For 11 crystals that contain hydrogen, the minimum direct gap is calculated successively with PBE in VASP until one is found with a value of 2.21 eV, within 0.10 eV. Each candidate's mean atomic mass has been determined previously and is shown below.

| candidate | structure | mean atomic mass (u) |
|---|---|---|
| KBH4 | F-43m | 8.99 |
| AlTlH4 | I-4m2 | 39.23 |
| LiAgH2 | Pmn2_1 | 29.21 |
| Mg2InTlH6 | P4/mmm | 37.39 |
| Rb2HCl | P4/mbm | 51.85 |
| CdHSCl | P6_3mc | 45.23 |
| CsTlHBr | P4mm | 104.55 |
| YHO2 | Pnma | 30.48 |
| BaH2 | fluorite | 46.45 |
| CdHSeCl | P6_3mc | 56.96 |
| RbLi2H3 | P-3m1 | 17.06 |

For crystals that contain hydrogen, the minimum direct gap has been found in most cases to decrease as the mean atomic mass increases, which informs the selection of the next candidate.

The first calculation concerns YHO2 and yields a minimum direct gap of 4.79 eV.

This result is too high, so a crystal with a higher mean atomic mass is taken next: Rb2HCl, whose mean atomic mass is 51.85 u. It gives 3.44 eV.

Since the value exceeds the target, the search turns to a crystal with a higher mean atomic mass, namely CdHSeCl (56.96 u). The result is 1.69 eV.

The search ended without a match. The results obtained and the rule that guided the search indicate that the sought crystal would have a mean atomic mass between 51.85 u and 56.96 u, yet none of the remaining candidates falls within that range. The closest result was that of CdHSeCl, at 1.69 eV.